Task: among 13 crystals that contain oxygen, find one with a transverse speed of sound of 2.223 km/s, within 0.070 km/s. The transverse speed of sound is calculated one candidate at a time with MACE-MPA-0+D3(BJ) in MACE. Known from earlier calculations, the volume per atom values of the candidates are as follows.

```
candidate    structure  volume per atom (Å³)
Ba2ScTaO6       P4/mmm                  14.2
Yb2SO           P4/mmm                  17.4
ScBiTeO2          I4mm                  17.9
Li4TaNb3O12         R3                  10.7
Y6TaNbO14         C2/m                  13.3
Ba3Hf2SnO9      P4/mmm                  14.5
SiSn3O8           Immm                  11.2
BaTi2PbO6        Fm-3m                  12.6
ScInCu2O4         C2/m                  13.4
ScInCu2O4         P312                  13.5
HfTiPb2O6        Fm-3m                  13.2
La4C4SO3            Cm                  19.0
Cs2BiSbO4           C2                  23.7
```

In earlier results on crystals that contain oxygen, volumes per atom and transverse speeds of sound mostly move in opposite directions: a larger volume per atom, a lower transverse speed of sound. That guides the choice.

Starting with Li4TaNb3O12 gives 3.508 km/s.

To bring the value down, the next candidate has a larger volume per atom: Yb2SO (17.4 Å³). It returns 2.233 km/s.

The search ends here, after two runs. This crystal is the one sought.